### Search among crystals of space group P4/mmm that contain nitrogen for a target density of states near the Fermi level

This entry searches 9 crystals of space group P4/mmm that contain nitrogen for one with a density of states near the Fermi level of 0.24 states/eV per atom, within 0.02 states/eV per atom. Candidates are calculated one by one with PBEsol in Quantum ESPRESSO.

Earlier calculations give the mean nearest-neighbour distance of each candidate:

| candidate | mean nearest-neighbour distance (Å) |
|---|---|
| TiTaN2 | 2.1420 |
| TaVCN | 2.1158 |
| Zr2CN | 2.3046 |
| TaWN2 | 2.1708 |
| TaVN2 | 2.1208 |
| HfSiCN | 2.1558 |
| HfWCN | 2.1793 |
| ZrHfCN | 2.2911 |
| ZrCrN2 | 2.1771 |

For crystals of space group P4/mmm that contain nitrogen, earlier results indicate that the density of states near the Fermi level is mostly lower where the mean nearest-neighbour distance is larger. The search uses this to decide which candidate to try. Starting with TaVN2 gives a density of states near the Fermi level of 0.72 states/eV per atom. That is too high. So the next candidate has a larger mean nearest-neighbour distance: ZrHfCN, with 2.2911 Å. It gives 0.23 states/eV per atom. This is the crystal searched for. The search ends.